We ask at which biaxial strain in its plane the effective hole mass of GaTe (single layer) reaches 1.36 mₑ, within 0.04 mₑ, and answer this with LDA calculations in CP2K. Runs are available at 0, +0.8, +1.6 and +2.4 % and at no other settings.

Beginning at 0 %, we find 2.13 mₑ. Because the first run was already at a limit of the range and came out too high, the remaining choices all fall on one side. +0.8 % was next in line and produced 1.80 mₑ. The linear estimate based on the last two runs is about +1.87 %. Running at +1.6 %, the nearest setting on offer, gives 1.71 mₑ. We are closer now but not there yet, so we went on to +2.4 % and found 1.36 mₑ. This is within the tolerance of the target value, so the search ends here after four runs.